**Selecting a crystal with a prescribed Debye temperature from crystals that contain arsenic**

To find a Debye temperature of 538.91 K within 10.00 K among 15 crystals that contain arsenic, the candidates are calculated one by one with PBEsol in GPAW 26.7.0.

The table below lists the volume per atom of every candidate, taken from earlier calculations.

| candidate | structure | volume per atom (Å³) |
|---|---|---|
| B2SbAs | P3m1 | 15.6 |
| B3SbAsP | P3m1 | 14.3 |
| Al2GaSbAs2 | I-4m2 | 24.9 |
| GaB3As4 | Pmm2 | 15.7 |
| K4AgAuAs2 | C2/m | 28.7 |
| KMgAs | P4/nmm | 26.3 |
| SiGeAs2O | Cc | 20.4 |
| Li4Zn4AsP3 | P-43m | 15.7 |
| Al6As5P | Cm | 22.5 |
| Al5As4P | Imm2 | 22.4 |
| Al3As2P | I-4m2 | 22.1 |
| NbAs | I4_1md | 17.1 |
| GaBSbAs | R3m | 20.4 |
| GaInAs2 | I-42d | 25.4 |
| B3BiSbAs | P3m1 | 17.1 |

Among crystals that contain arsenic, a larger volume per atom mostly goes with a smaller value of Debye temperature, according to earlier results. The search makes use of this.

1. Starting with K4AgAuAs2, the Debye temperature is found to be 177.46 K.
2. Because the result is too low, B2SbAs is calculated next. Its volume per atom of 15.6 Å³ is smaller, and it yields 555.23 K.
3. To bring the value down, the next candidate is GaB3As4, with a larger volume per atom of 15.7 Å³. Its result is 539.83 K.

This is the crystal that was looked for, and the search ends.